For LiCl (rock salt), runs with LDA in Quantum ESPRESSO search for the biaxial strain in the (001) plane that brings the minimum direct gap to 6.32 eV, within 0.02 eV. All crystal structures had been relaxed with PBEsol before these calculations. Sampling is restricted to -2, -1, 0, +1 and +2 %, with nothing in between.

A first calculation at 0 % returns 6.22 eV. One point cannot show which way raises the value, so a second run is made at -1 %: 6.27 eV.

By a linear estimate, the target lies at about -2.0 %. Running at the nearest setting, -2 %, yields 6.32 eV. This falls within the tolerance, so the search for 6.32 eV ends with three runs.